In this example we search 12 crystals that contain aluminium for one with a minimum direct gap of 3.8 eV, within 0.1 eV. Each candidate's minimum direct gap is calculated in turn with HSE06 in VASP. A separate method, PBEsol, was used to relax the crystal structures before these calculations were run. We can make use of the mean atomic mass, which is known for every candidate and given in this table.

| candidate | mean atomic mass (u) |
|---|---|
| Al3InSb2As2 (Pmm2) | 73.6 |
| Al5As2P3 (R3m) | 37.8 |
| SrAl2SnO6 (R32) | 35.6 |
| Al3Ga5As4P4 (Cm) | 53.3 |
| AlGa2N3 (P6_3mc) | 34.7 |
| La5AlO9 (R3) | 57.7 |
| Al2Ga2InP5 (I-4m2) | 46.3 |
| AlGaCu2O4 (C2/m) | 36.0 |
| Al3GaSb4 (Amm2) | 79.7 |
| AlGaIn2N4 (Pm) | 47.8 |
| AlBiO3 (cubic perovskite) | 56.8 |
| AlIn2P3 (P3m1) | 58.3 |

In earlier results for crystals that contain aluminium, the mean atomic mass and the minimum direct gap mostly move in opposite directions, with a higher mean atomic mass going with a smaller minimum direct gap. This tells us which candidate to pick. The first candidate is AlBiO3. Its minimum direct gap comes out as 3.0 eV. Since the value is too low, we look for a lower mean atomic mass. Al2Ga2InP5 has 46.3 u, and its result is 2.1 eV. With Al2Ga2InP5, we have moved away from the target despite the rule of thumb. The mean atomic mass alone does not decide the result, and we carry on searching. We are below the target, so we go to SrAl2SnO6, whose mean atomic mass is lower at 35.6 u. This gives 2.2 eV. Too low. Following the rule of thumb, we move to a lower mean atomic mass and try AlGa2N3 (34.7 u), which gives 3.8 eV. That is close enough to the target of 3.8 eV, so the search ends with this crystal.